Among 14 crystals that contain selenium, I search for a density of 5.5 g/cm³ within 0.1 g/cm³, using revPBE+D3(BJ) in CP2K for one candidate after another. The table gives the known mean atomic mass of each candidate.

| candidate | structure | mean atomic mass (u) |
|---|---|---|
| NaBiSe2 | R-3m | 97 |
| K5NaSe3 | P-62m | 51 |
| LiGaSe2 | Ima2 | 59 |
| Cd4Se3S | P-43m | 90 |
| In2Se3 | Imm2 | 93 |
| HgSe | wurtzite | 140 |
| LiGaSe2 | P-4m2 | 59 |
| CdHgTeSe | P3m1 | 130 |
| As2Se3 | C2/m | 77 |
| Mg5TeSe4 | I-4m2 | 57 |
| GaIn2Cu3Se6 | P-4m2 | 80 |
| BiSb3Te5Se | R3m | 129 |
| TeSe | zinc blende | 103 |
| GaSe | P6_3/mmc | 74 |

My choice was guided by earlier results for crystals that contain selenium. In these, a higher mean atomic mass mostly comes with a higher density.

The first candidate is HgSe, with a density of 7.9 g/cm³.

To bring the value down, I pick Cd4Se3S, with a lower mean atomic mass (90 u), and get 5.4 g/cm³.

This crystal meets the target of 5.5 g/cm³, which ends the search.